# Solution: choosing the share of Se replaced by S that gives CdPb3Te2Se2 (R-3m) its wanted lattice parameter a

The task is to find the share of Se replaced by S at which CdPb3Te2Se2 (R-3m) has a lattice parameter a of 7.5249 Å, within 0.0060 Å. The runs use PBEsol in VASP. Only the following settings are available: 0, 33.3, 50, 83.3 and 100 %.

Run one is made at 0 % and gives 7.5654 Å. Result of the first run: too high, at an extreme setting. That leaves the settings on one side only. Next: 50 %, which gives 7.5038 Å.

Next comes 33.3 %, the available setting nearest to 33 %, where a straight line through the last two runs reaches the target. It gives 7.5244 Å. Here the result meets the target of 7.5249 Å within the tolerance, and the search is finished.